The aim is to find which of 13 crystals that contain boron has a minimum direct gap of 1.27 eV, within 0.20 eV. The minimum direct gap is calculated with r2SCAN in VASP, one candidate at a time.

The mean nearest-neighbour distance of each candidate is known from earlier calculations:

| candidate | mean nearest-neighbour distance (Å) |
|---|---|
| YScB2S6 (R-3) | 1.987 |
| LiBO2 (P2_1/c) | 1.493 |
| YScB2N4 (Cm) | 1.661 |
| Al4GaB3As8 (Cm) | 2.223 |
| Al5BN6 (P3m1) | 1.801 |
| Ga2B3P2N3 (Cm) | 1.725 |
| GaBSbP (R3m) | 2.145 |
| B3SbAsP (Cm) | 2.029 |
| NaZnBO3 (C2/c) | 1.681 |
| AlBAs2 (Pmn2_1) | 2.169 |
| ScAl3B2N6 (Cm) | 1.673 |
| ScInB2S6 (R-3) | 1.970 |
| B2AsP (Cm) | 1.991 |

In crystals that contain boron, earlier results link a larger mean nearest-neighbour distance mostly to a smaller minimum direct gap. This trend guides which candidate comes next.

First, YScB2S6 is calculated: 2.37 eV.

This is too high, so a crystal with a larger mean nearest-neighbour distance is next: GaBSbP, at 2.145 Å. It gives 1.41 eV.

The result is within tolerance, and the search ends with this crystal after two runs.